# Screening films with (110) faces for a target electron affinity

This example shows how to search 12 films with (110) faces for an electron affinity of 3.913 eV, to within 0.050 eV, by calculating the electron affinity of one candidate at a time with PBEsol in GPAW 26.7.0 with local orbitals. Before we begin, it helps to look at the band gap of each candidate, known from earlier calculations.

```
candidate         crystal structure                     film  band gap (eV)
Si(110)                     diamond          7.7 Å, H-capped            1.2
Hg2SeS(110)                       –    9 Å, S at the surface            0.6
SnPbTe2(110)                      –  10 Å, Sn at the surface            0.3
HgSe(110)                         –   9 Å, Se at the surface            0.6
InAs(110)               zinc blende                    8.6 Å            0.9
Ge2SnPb3Te6(110)                  –  10 Å, Ge at the surface            0.4
Zn5Se2S3(110)                     –  10 Å, Se at the surface            2.2
BeSe(110)               zinc blende                    3.6 Å            4.7
In2TeS(110)                  Pmn2_1                    7.8 Å            0.8
CuInS2(110)                   I-42d                    3.9 Å            1.5
GaCuSe2(110)                  I-42d                    4.0 Å            1.9
Cd2SeS(110)                  P4/mmm                    5.5 Å            0.7
```

Among films with (110) faces, a larger band gap has mostly gone with a smaller electron affinity in earlier results, and this helps us decide what to try next.

1. The search starts with Hg2SeS(110), for which we obtain 4.938 eV.
2. That is too high, so we pick a crystal with a larger band gap: GaCuSe2(110), whose band gap is 1.9 eV. It gives 3.450 eV.
3. Fitting a straight line to the last two results, we expect the target near a band gap of 1.5 eV. We try CuInS2(110), the nearest remaining candidate at 1.5 eV, and get 3.796 eV.
4. The last two results define a straight line that reaches the target at a band gap of about 1.4 eV. Si(110), with 1.2 eV, is the closest of the remaining crystals, and it gives 3.463 eV.
5. Against the rule of thumb, Si(110) takes us further from the target. This shows that band gap is not the only thing that matters, but we continue. We are below the target, so we go to In2TeS(110), whose band gap is smaller at 0.8 eV. This gives 4.553 eV.
6. If we draw a straight line through the last two results, the target falls at a band gap of roughly 1.0 eV. The closest remaining candidate is InAs(110) (0.9 eV), which gives 3.906 eV.

This lies within the tolerance, so we have found our crystal after six runs.